**Ga2InP3 (Cm): adjusting strain along [100] under uniaxial stress to reach a given volume per atom**

Using CP2K at the LDA level, we searched for the strain along [100] under uniaxial stress giving Ga2InP3 (Cm) a volume per atom of 21.362 Å³, within 0.010 Å³. Only 0, +0.75, +1.5 and +2.25 % can be used as settings for the runs.

At +1.5 % the result is 21.515 Å³. At this stage the value is too high. Given that stretching a crystal usually gives it more volume, the next setting is +0.75 %, at 21.437 Å³. The last two points, joined by a straight line, meet the target at about +0.03 %. We used 0 %, the nearest setting, which gives 21.359 Å³. Close enough to 21.362 Å³, so the search is complete.